**Finding the right share of Sn replaced by Ga for a target lattice parameter b of SiSn (Cm)**

For SiSn (Cm), which share of Sn replaced by Ga brings the lattice parameter b to 4.0655 Å, give or take 0.0090 Å? We find out by running LDA in CP2K 2026.2. Keep in mind that the runs are limited to 0, 6.25, 12.5 and 25 %.

A first run at 6.25 % comes out at 4.1079 Å. That is too high, and one run cannot tell us which way to go, so we try 25 % next. It gives 3.9903 Å.

Drawing a straight line through the last two results, we expect the target at about 13.0 %. At 12.5 %, the nearest setting we can use, the result is 4.0694 Å. This is within the tolerance, and no further runs are needed.

The following table gathers the runs discussed above and keeps the order in which they were run.

| share replaced (%) | b (Å) |
|---|---|
| 6.25 | 4.1079 |
| 25 | 3.9903 |
| 12.5 | 4.0694 |